The strain normal to the plane of CoSi (P2_13) as a function of biaxial strain in the (110) plane: locating the target

This part of the work searches over biaxial strain in the (110) plane for CoSi (P2_13) until its strain normal to the plane matches -2.132 % to within 0.200 %, using r2SCAN calculations in VASP. We can carry out the calculations at -3, -1.5, +1.5 and +3 %, and at no other settings.

The first run, at -1.5 %, gives 1.166 %. Our current value is too high, and a crystal that is stretched in a plane usually gets thinner across it. That tells us which side to search, so the next setting was +3 %, giving -2.059 %. That is within the tolerance, so the search ends here after two runs.